## On the biaxial strain in the (010) plane required for a given strain normal to the plane of Mg2Zn2CdTe5 (Imm2)

For Mg2Zn2CdTe5 (Imm2), the biaxial strain in the (010) plane is sought at which the strain normal to the plane equals 0.934 % within a tolerance of 0.100 %. The calculations are done with PBEsol in the unnamed plane-wave code. Only the settings -1.5, -0.75, +0.75 and +1.5 % are available for the runs.

The first run, at −1.5 %, gives 1.344 %.

With the value too high, the choice of the next setting follows from physics: a crystal that is stretched in a plane usually gets thinner across it. The run at +0.75 % gives −0.620 %.

A linear estimate from the last two results places the target at about −1.03 %. The closest setting available, −0.75 %, gives 0.653 %.

Neither −1.5 % nor −0.75 % gives a result within the tolerance, although the target of 0.934 % lies between them and they are neighbours among the available settings. The nearer one is −0.75 %, with 0.653 %. By linear interpolation, the target would be reached at about −1.05 %.